In this example we search 9 crystals of space group P-4m2 that contain selenium for one with a density of states near the Fermi level of 0.46 states/eV per atom, within 0.01 states/eV per atom. Each candidate's density of states near the Fermi level is calculated in turn with PBEsol in GPAW. Earlier calculations provide the following values of the volume per atom for the candidates.

```
candidate  volume per atom (Å³)
Li2CoSe2                  19.19
LaNbSe4                   24.96
HfSnSe4                   24.29
ZrTiSe4                   21.94
Li2CrSe2                  20.63
ZrSnSe4                   24.40
CuAsSe2                   22.30
Li2VSe2                   20.75
HfSiSe4                   22.10
```

Earlier results for crystals of space group P-4m2 that contain selenium show that those with a larger volume per atom mostly have a lower density of states near the Fermi level. We use this to guide our choice.

Our first calculation is for ZrSnSe4, and it gives 0.21 states/eV per atom.

The result is below the target, so the next candidate should have a smaller volume per atom. We choose Li2VSe2, with 20.75 Å³, and get 0.46 states/eV per atom.

This lies within the tolerance, so we have found our crystal after two runs.